**Matching a wanted volume per atom within a set of crystals of space group I4/mmm**

Among 13 crystals of space group I4/mmm, we look for one whose volume per atom is 21.0 Å³, to within 0.8 Å³. Each candidate is calculated separately with r2SCAN+D3(BJ), using the unnamed code.

Below, the candidates are listed with their mean atomic mass, which we know beforehand.

<table>
<tr><th>candidate</th><th>mean atomic mass (u)</th></tr>
<tr><td>TiNb4N5</td><td>49.0</td></tr>
<tr><td>Ba2HfSe4</td><td>109.9</td></tr>
<tr><td>BaCu2As2</td><td>82.9</td></tr>
<tr><td>YSc2InN4</td><td>43.7</td></tr>
<tr><td>Au5HCl4</td><td>112.8</td></tr>
<tr><td>V2Ga</td><td>57.2</td></tr>
<tr><td>AgPd3</td><td>106.8</td></tr>
<tr><td>Ta5Te2</td><td>165.7</td></tr>
<tr><td>Au5HI4</td><td>149.3</td></tr>
<tr><td>HfTi2CN2</td><td>52.4</td></tr>
<tr><td>Au5HBr4</td><td>130.5</td></tr>
<tr><td>AuPd3</td><td>129.1</td></tr>
<tr><td>TiAl2</td><td>33.9</td></tr>
</table>

Among crystals of space group I4/mmm, a higher mean atomic mass has mostly gone together with a larger volume per atom in earlier results. This helps us decide which candidate to try next. For AuPd3, the first crystal we calculate, the volume per atom is 15.3 Å³. We are below the target, and a crystal with a higher mean atomic mass comes next: Ta5Te2, at 165.7 u. Its result is 20.9 Å³. With this, the target of 21.0 Å³ is met, and the search among the crystals ends.